Target maximum atomic spin moment of Ga2FeS4 (single layer): search over the biaxial strain in its plane

We search for the biaxial strain in its plane that gives Ga2FeS4 (single layer) a maximum atomic spin moment of 3.36 μB within 0.01 μB. The maximum atomic spin moment is calculated with PBE in SIESTA 5.4.2. The structures were not relaxed with the method used here but with PBEsol. Only the settings 0, +0.75, +1.5 and +2.25 % are available for calculation.

The search starts at 0 %, which gives 3.31 μB.

At the starting setting, which lies at one end of the range, the value came out too low. All remaining candidates lie on one side of this setting. Of these, +0.75 % was run next. Its result is 3.36 μB.

This is within the tolerance. The search is complete.